**The share of Al replaced by Ga at which LiAlO2 (P4_12_12) reaches a given volume per atom**

The task here is to find the share of Al replaced by Ga at which the volume per atom of LiAlO2 (P4_12_12) comes to 10.930 Å³, within 0.040 Å³. We answer it by calculation with MACE-MPA-0 in MACE 0.3.16. Only a discrete set of settings can be examined here, namely 0, 25, 50, 75 and 100 %.

The first run, at 50 %, gives 11.324 Å³. This is too high, and a single run does not tell us in which direction to move, so a second run is made at 75 %. It gives 11.527 Å³. A straight line through the last two points meets the target at about 1 %. The nearest available setting, 0 %, yields 10.933 Å³. That is within the tolerance, and the search stops here.